For K4Li2AsP (Amm2), the biaxial strain in the (001) plane is sought at which the band gap equals 0.74 eV to within 0.01 eV. The band gap is calculated with PBE+D4 using VASP 6.6.1. The geometries were not relaxed in these calculations but taken from an earlier relaxation with PBE. Calculations could be carried out only at the following settings: -3, -1.5, 0, +1.5 and +3 %.

Starting at -3 %, the calculation yielded 0.88 eV. Because the first run was made at the extreme setting and its result was too high, the search can proceed in one direction only. The run at -1.5 % followed and gave 0.83 eV. A linear estimate from the last two results places the target near +1.2 %. The run at +1.5 %, the closest setting available, gave 0.74 eV. The result agrees with the target of 0.74 eV within the tolerance, so no further runs are needed. The search took three runs.